To find a mean nearest-neighbour distance of 2.305 Å, within 0.040 Å, among 16 crystals of space group P-3m1, we evaluate the candidates one at a time with PBE in VASP.

Each candidate's mean atomic mass is known in advance, as the following table shows.

```
candidate	mean atomic mass (u)
Ba3Hf2SnO9	69
ZnSn2Te3	114
CrAuS2	78
TiAl3Ir2	86
RbK2Cr2AgO8	36
Mn3Cu3Sn2	74
ScGa3Cu4O8	40
CrMo5N6	51
CaMn2Sb2	79
Ba2SrZr3O9	52
Cd4CuAg7	106
AuMo2	130
Sr4Nb2O9	45
Hf3Mo3Si2C4	77
KTlBr2	101
EuCd2SbAs	115
```

Earlier results indicate that, within crystals of space group P-3m1, the mean nearest-neighbour distance is mostly larger where the mean atomic mass is higher. This trend guides the selection. We begin with AuMo2 and obtain 2.741 Å. Too high, so we pick a crystal with a lower mean atomic mass. The choice is Cd4CuAg7, at 106 u, which gives 2.790 Å. The result for Cd4CuAg7 moves away from the target, against the rule of thumb, so the mean atomic mass is not all that matters. The search goes on. To bring the result down, the next candidate is Mn3Cu3Sn2, whose mean atomic mass of 74 u is lower. It gives 2.652 Å. Since the value is too high, the search moves to Ba2SrZr3O9, whose mean atomic mass is lower at 52 u. Its result is 2.279 Å. This matches the target of 2.305 Å, and the search stops after four runs.